The effective electron mass of crystals that contain niobium and the search for a wanted value

Which of 10 crystals that contain niobium has an effective electron mass of 2.43 mₑ, within 0.06 mₑ? To answer this, optB88-vdW calculations are run in VASP 6.6.1 on one candidate after another. Before these calculations, the structures were relaxed with a different method, PBEsol.

The band gap of each candidate, known from earlier calculations, is listed in the table below.

| candidate | band gap (eV) |
|---|---|
| LaNbPb2O6 (Fm-3m) | 1.6 |
| NaNbS2 (P6_3/mmc) | 0.6 |
| LaNbSn2O6 (Fm-3m) | 1.3 |
| TaNbP2O8 (Pm) | 1.7 |
| Ca2LaNbO6 (Fm-3m) | 3.0 |
| NbCu3S4 (P-43m) | 1.7 |
| Li4TaNb2BiO12 (R3) | 2.0 |
| Na2TaNbO6 (P4/m) | 2.0 |
| NbBiO4 (Cmmm) | 1.4 |
| TaNbAs2O8 (Pm) | 2.0 |

Earlier results suggest a useful rule for crystals that contain niobium: where the band gap is larger, the effective electron mass is mostly larger as well. The search followed this rule in choosing candidates.

Starting with NaNbS2, the calculated effective electron mass is 0.56 mₑ. Since the result lies below the target, the next candidate should have a larger band gap. This is Li4TaNb2BiO12, with 2.0 eV, and its calculation gives 2.41 mₑ. This value meets the target within the tolerance, so this crystal is the one being looked for.